I searched 8 crystals that contain tungsten for a density of 14.809 g/cm³, allowing 0.300 g/cm³. The calculations were made with AM05 in SIESTA 5.4.2, one candidate after another. The mean atomic mass is already known for every candidate and is listed below:

| candidate | structure | mean atomic mass (u) |
|---|---|---|
| TiNb5W2C4 | Pm | 77 |
| WO3 | P4/ncc | 58 |
| TaW5Mo2 | I4/mmm | 162 |
| NbWCN | P3m1 | 76 |
| Ti3VWC5 | R3m | 44 |
| Al2W | antifluorite | 79 |
| WMo | P4/mmm | 140 |
| TiAlW2 | P4/mmm | 111 |

The search was guided by a trend seen in earlier results for crystals that contain tungsten, namely that a higher mean atomic mass mostly comes with a higher density. The first candidate was Al2W, for which the density came out as 7.123 g/cm³. This value is too low. A higher mean atomic mass was called for, so I chose TaW5Mo2, at 162 u, which gave 16.957 g/cm³. A straight line through the last two results puts the target at a mean atomic mass of about 144 u. Of the candidates left, WMo comes nearest, at 140 u, and it gave 14.642 g/cm³. That result identifies the crystal I was looking for, and no further candidates were examined.